The aim is to identify, among 12 crystals that contain magnesium, a crystal with a band gap of 1.15 eV within 0.10 eV, calculating the band gap of one candidate after another with AM05 in Quantum ESPRESSO 7.5. The geometries are taken from an earlier relaxation carried out with PBE. Already known for all of them, the mean atomic mass is shown in the following table.

| candidate | structure | mean atomic mass (u) |
|---|---|---|
| Mg2ZnPbTe4 | R3m | 104 |
| MgZn2CdS4 | P3m1 | 49 |
| MgAg3 | Cmmm | 87 |
| Ba3Mg2Hf3Bi10 | Amm2 | 171 |
| Ba3Mg2Hf3Sb10 | Amm2 | 123 |
| Mg3ZnSe4 | Cm | 57 |
| MgO | rock salt | 20 |
| Mg2ZrHfO6 | P4/mmm | 41 |
| Ba3Mg2Hf3As10 | Amm2 | 97 |
| Mg3ZnO4 | R-3m | 25 |
| MgCu3 | Cmmm | 54 |
| MgSn2O3 | P2_1/m | 52 |

Earlier results for crystals that contain magnesium point to a tendency for the band gap to be smaller when the mean atomic mass is higher, and the search makes use of this. Starting with Ba3Mg2Hf3Sb10, the calculation gives 0.00 eV. The value is too low, which points to a lower mean atomic mass. The next choice, MgAg3 at 87 u, yields 0.00 eV. To bring the result up, a crystal with a lower mean atomic mass is needed, and MgSn2O3, with a mean atomic mass of 52 u, gives 1.22 eV. The result lies within the allowed deviation from the target, and this crystal ends the search.